## Finding the isotropic strain at which BAs (zinc blende) reaches a chosen volume per atom

For BAs (zinc blende), the question is what isotropic strain gives a volume per atom of 14.11 Å³, within 0.08 Å³. Runs at different settings were calculated in the unnamed code with LDA. Calculations can only be carried out at the following settings: -2, -0.5, 0, +0.5 and +2 %.

The value at 0 %, the first setting tried, is 13.25 Å³. At this stage the value is too low. Since a stretched lattice has more volume per atom, the search moved to +0.5 %, and the calculation there gave 13.45 Å³.

A straight line through the last two runs reaches the target at about +2.15 %. The nearest setting available is +2 %, which gives 14.06 Å³. The result is within the tolerance, so the search is complete after three runs.